Candidates: 11 films that contain arsenic. Wanted: an ionisation energy of 4.9 eV, allowing 0.1 eV. Each is calculated in turn with SCAN in VASP. Before these runs the structures were relaxed with a different method, r2SCAN. The candidates and their band gaps, known from earlier runs:

| candidate | crystal structure | film | band gap (eV) |
|---|---|---|---|
| GaAlAs2(100) | Pmn2_1 | 6.0 Å | 0.56 |
| In2AsP(11-20) | R3m | 8.5 Å | 1.30 |
| Al6SbAs3P2(010) | Cm | 18.2 Å | 1.61 |
| Al2BAsP2(100) | Imm2 | 7.3 Å | 1.23 |
| Al5AsP4(100) | Imm2 | 7.8 Å | 1.73 |
| BaAgAs(11-20) | P6_3/mmc | 11.4 Å | 0.19 |
| Ga2InAs3(010) | Imm2 | 12.5 Å | 0.96 |
| B3SbAs2(010) | Imm2 | 15.7 Å | 0.15 |
| AlIn2As2P(010) | Imm2 | 12.5 Å | 1.34 |
| Al5As3P2(100) | I-4m2 | 7.9 Å | 1.52 |
| In3SbAs2(100) | I-4m2 | 4.4 Å | 1.19 |

Earlier results for films that contain arsenic show that those with a larger band gap mostly have a higher ionisation energy. Used this to choose the next candidate.

First candidate: AlIn2As2P(010), ionisation energy 5.2 eV. That is above the target. Moved to a smaller band gap with In3SbAs2(100), at 1.19 eV. Result: 4.9 eV. Match found: this is the crystal that was looked for. Search closed.